Which of 13 crystals of space group P4/nmm has an effective hole mass of 1.0 mₑ, within 0.1 mₑ, is examined here with PBE+D3(BJ) in VASP 6.6.1, the effective hole mass being calculated for one candidate at a time. Earlier calculations provide the band gap for each candidate, as summarized below.

| candidate | band gap (eV) |
|---|---|
| BiBrO | 2.17 |
| ZnCdSn2O4 | 0.99 |
| BaO | 3.52 |
| SrCaH4 | 0.42 |
| BaBiS2F | 0.89 |
| MgSnO2 | 1.50 |
| SrO | 3.16 |
| LaBiTe2O | 0.52 |
| CdSnO2 | 0.99 |
| BaSnF4 | 3.53 |
| BiIO | 1.60 |
| LiHO | 4.37 |
| YIO | 3.41 |

For crystals of space group P4/nmm, it is known from earlier results that the effective hole mass is mostly larger where the band gap is larger. This relation served as a guide in the search.

Calculation of ZnCdSn2O4 as the first candidate yields 0.7 mₑ. The value is too low, and MgSnO2, having a larger band gap of 1.50 eV, is therefore examined. It gives 0.7 mₑ. This result is too low, so a crystal with a larger band gap is taken next: BiBrO, with a band gap of 2.17 eV. It gives 1.0 mₑ. The target of 1.0 mₑ is reached within the tolerance, and the search was completed after three runs with this crystal.